There are 10 crystals that contain gallium to choose from. We want one whose maximum zone-centre phonon frequency without LO shift is 628.1 cm⁻¹, to within 20.0 cm⁻¹. The maximum zone-centre phonon frequency without LO shift is calculated for each candidate in turn, with VASP at the PBE level. For each candidate, the bulk modulus is known from earlier calculations. The table lists these values.

```
candidate      structure  bulk modulus (GPa)
SrAl2Ga2           P-3m1                42.4
BaLaGaO4            I4mm               112.8
AlGaIn2O4          P-3m1               136.3
AlGa3InSb5          Imm2                43.6
Al4GaN5             C2/m               243.6
AlGaAg2Se4           I-4                51.6
NbGaO4              Cmmm               177.5
AlGaAu      half-Heusler                84.5
LiGa2Ru          Heusler               115.7
LaGa2BiO6         P4/mmm               172.7
```

Earlier results for crystals that contain gallium show a trend. Those with a higher bulk modulus mostly have a higher maximum zone-centre phonon frequency without LO shift. We use this to guide the choice. We start with AlGaAu. The result is 212.5 cm⁻¹. Since the value is too low, we look for a higher bulk modulus. Al4GaN5 has 243.6 GPa. It gives 722.0 cm⁻¹. Since the value is too high, we look for a lower bulk modulus. NbGaO4 has 177.5 GPa. It gives 772.0 cm⁻¹. The result for NbGaO4 moved away from the target, against the rule of thumb. So the bulk modulus is not all that matters. Since the value is too high, we look for a lower bulk modulus. AlGaIn2O4 has 136.3 GPa. It gives 625.9 cm⁻¹. The target is met by AlGaIn2O4, which gives 625.9 cm⁻¹, after four runs.